## Adjusting the in-plane stress of TaNO (C2/m) by varying the biaxial strain in the (001) plane

For TaNO (C2/m), the biaxial strain in the (001) plane is to be found at which the in-plane stress comes to 7.546 GPa ± 0.800 GPa. Each setting is calculated with PBEsol in VASP. Within this protocol, a run can be made at each of -1.6, -0.8, +0.8 and +1.6 %, and at no setting outside this list.

A first calculation at -1.6 % returns -7.968 GPa. Because more stretching needs more tensile stress, a result that is too low tells us which side to search next. The protocol takes +0.8 % and obtains 3.874 GPa. The last two runs, joined by a straight line, point to roughly +1.54 %. The closest setting that can be used is +1.6 %, and it yields 7.572 GPa. That is within the tolerance, and no further run is needed.

All runs of this procedure are summarised in the following table, in chronological order.

| strain (%) | in-plane stress (GPa) |
|---|---|
| -1.6 | -7.968 |
| 0.8 | 3.874 |
| 1.6 | 7.572 |